At which strain along [111] under uniaxial stress does the transverse strain of CsCl (rock salt) come to 0.39 %, within 0.04 %? We find out with PBEsol in VASP. We restrict the search to the settings we can compute, which are -1, -0.5, +0.5 and +1 %.

Run one uses +0.5 % and yields -0.19 %. Physics points the way here: a crystal that is stretched in one direction usually shrinks across it. With the value too low, we pick -0.5 %. The result is 0.19 %. The linear estimate from the last two runs is about -1.03 %. The nearest setting we can use is -1 %. The result is 0.38 %. That is close enough to 0.39 %, and we stop here after three runs.